To determine at which strain along [100] under uniaxial stress the volume per atom of Ta2NbSbO10 (Pm) comes to 14.06 Å³ (within 0.02 Å³), we performed a series of PBE calculations with VASP. Runs can be carried out only at -1, 0, +1 and +2 %, with no intermediate settings.

Starting at 0 %, we obtain 14.16 Å³. So far the value is too high. It is known that stretching a crystal usually gives it more volume, and the search therefore continues with -1 %, for which we obtain 14.05 Å³. The value is within the tolerance, which ends the search.